Calculations with PBE in GPAW 26.7.0 with local orbitals search 10 crystals of three elements for a band gap of 0.467 eV, within 0.040 eV. One candidate is calculated at a time. Before the calculations, all structures were relaxed with r2SCAN. For all candidates, the mean atomic mass is known in advance. The values are as follows.

\begin{tabular}{lr}
\hline
candidate & mean atomic mass (u) \\
\hline
SnPb3Te4 (P4/mmm) & 156 \\
SnPb3Se4 (P4/mmm) & 132 \\
AlIn4Sb5 (Imm2) & 110 \\
AlGa5As6 (Cm) & 69 \\
CdHgS2 (Pmn2\_1) & 94 \\
Pd2GeSn (Pmn2\_1) & 101 \\
Zn4TeSe3 (P-43m) & 78 \\
SnPb3S4 (P4/mmm) & 109 \\
Zn3Te2S (P3m1) & 81 \\
HfTiO4 (Pmmm) & 48 \\
\hline
\end{tabular}

The search was guided by earlier results for crystals of three elements. In these, the band gap is mostly smaller where the mean atomic mass is higher.

The search starts with AlIn4Sb5. The result is 0.000 eV.

The result is below the target. So the next candidate has a lower mean atomic mass: Zn3Te2S, at 81 u. It gives 0.468 eV.

This is the crystal that was looked for. No further crystals were checked.